The biaxial strain in the (0001) plane that gives W2SeS3 (P3m1) a chosen mean nearest-neighbour distance

At which biaxial strain in the (0001) plane does W2SeS3 (P3m1) have a mean nearest-neighbour distance of 2.4357 Å, to within 0.0006 Å? We address this with PBE+D3(BJ) calculations in the unnamed code. Runs were possible only at the settings -1, -0.5, 0, +0.5 and +1 %.

Run one is at 0 %, with a result of 2.4295 Å.

The value obtained so far is too low. Since stretching a crystal usually moves its atoms apart, the search moves to +0.5 %. This run gives 2.4327 Å.

A linear estimate from the last two points puts the target near +0.97 %. We run at +1 %, the closest setting available. The result is 2.4360 Å.

This value meets the target of 2.4357 Å within the tolerance. The search is complete.